Search over 14 crystals of three elements for an elastic constant C11 of 168.4 GPa, to within 10.0 GPa. Calculations: MACE-MPA-0 in MACE, one crystal at a time.

From previous calculations, the volume per atom of each candidate is as follows.

| candidate | volume per atom (Å³) |
|---|---|
| Ni3IrSi4 (R3) | 11.851 |
| TiMo3N4 (R-3m) | 10.258 |
| HfW2N3 (I4/mmm) | 11.080 |
| Zn4HgS5 (I-4m2) | 21.453 |
| Li2LaAl3 (P6/mmm) | 19.420 |
| LaBiO3 (P-3m1) | 16.151 |
| Co3PtSi4 (R3) | 11.703 |
| Al2Fe3Mo3 (R-3m) | 13.449 |
| V3Fe3Sn2 (P-6m2) | 14.808 |
| ZnHgS2 (R3m) | 23.507 |
| In2SbP (P-4m2) | 31.189 |
| RuMoN2 (P4/mmm) | 10.028 |
| AlGaIr2 (P4/mmm) | 13.913 |
| Co2RhRu (P4/mmm) | 12.594 |

Guide for the search: among crystals of three elements, the volume per atom and the elastic constant C11 have mostly moved in opposite directions in earlier results, a larger volume per atom going with a lower elastic constant C11. The first crystal calculated is AlGaIr2, giving 325.5 GPa. Result above target. Next candidate Li2LaAl3, whose volume per atom of 19.420 Å³ is larger. It gives 101.8 GPa. The last two results, joined by a straight line, meet the target at a volume per atom of about 17.780 Å³. Of the remaining crystals, LaBiO3 (16.151 Å³) is closest. It gives 173.2 GPa. Target reached: LaBiO3 gives 173.2 GPa. Done in three runs.